We looked for a crystal among 8 crystals of four elements whose effective electron mass is 0.213 mₑ, with a tolerance of 0.009 mₑ. Each candidate was calculated in turn with r2SCAN in GPAW 26.7.0. From earlier calculations we already know the minimum direct gap for every candidate. These values are shown here:

```
candidate	minimum direct gap (eV)
Al2GaBAs4 (Cm)	0.549
YTaNi2Sn2 (R3m)	0.968
Y2ScInN4 (P4mm)	0.849
Cs2RbAsBr6 (Fm-3m)	3.174
Sr2ZrTiO6 (Pmm2)	3.294
SrLi2Ta2O7 (I4/mmm)	3.159
CaAl2SnO6 (R32)	1.765
HfSi2GeO8 (P-1)	3.476
```

For crystals of four elements, a larger minimum direct gap usually goes along with a larger effective electron mass, based on earlier results. This helped us choose the next candidate. The first candidate is CaAl2SnO6, and its effective electron mass comes out as 0.354 mₑ. This is too high, so next we tried a crystal with a smaller minimum direct gap: YTaNi2Sn2, whose minimum direct gap is 0.968 eV. It gives 0.455 mₑ. The result for YTaNi2Sn2 is further from the target than before, which the rule of thumb did not predict. The minimum direct gap is only part of the story, and the search goes on. To bring the value down, I pick Al2GaBAs4, with a smaller minimum direct gap (0.549 eV), and get 0.212 mₑ. This matches 0.213 mₑ within the tolerance, so the search is over.